**How to tune the mean nearest-neighbour distance of VWMo2S8 (Imm2) through the biaxial strain in the (010) plane**

For VWMo2S8 (Imm2), we want to find the biaxial strain in the (010) plane at which the mean nearest-neighbour distance comes to 2.3701 Å, within 0.0010 Å. We answer this with calculations using r2SCAN+D3(BJ) in VASP. Before we look for an answer, keep in mind that calculations can only be run at a fixed set of settings, namely -3.6, -2.4, -1.2 and 0 %.

Our first calculation is at -2.4 %, and the result is 2.3613 Å.

The value so far is too low. We know that stretching a crystal usually moves its atoms apart, so the next setting should lie on the side this points to. We try -1.2 %, which gives 2.3697 Å. This is close enough to the target of 2.3701 Å, so the search ends after two runs.